Crystals of space group R-3m that contain oxygen: search by density

The goal is to find, among 9 crystals of space group R-3m that contain oxygen, one with a density of 7.02 g/cm³ ± 0.20 g/cm³. Each candidate is calculated with LDA in VASP 6.6.1. The candidates and their known mean atomic masses are listed here.

| candidate | mean atomic mass (u) |
|---|---|
| MnO | 35 |
| MgO2 | 19 |
| CoO | 37 |
| TlSbO2 | 90 |
| NiO2 | 30 |
| ScHO2 | 19 |
| CuO | 40 |
| SnO2 | 50 |
| NaTiO2 | 26 |

Previous results for crystals of space group R-3m that contain oxygen show mean atomic mass and density rising together in most cases, with a higher mean atomic mass usually paired with a higher density. This guides the selection.

1. Starting with ScHO2, we obtain a density of 3.34 g/cm³.
2. The value falls short. SnO2, with a higher mean atomic mass of 50 u, is tried next and gives 6.91 g/cm³.

This crystal meets the target of 7.02 g/cm³ within tolerance, so the search stops.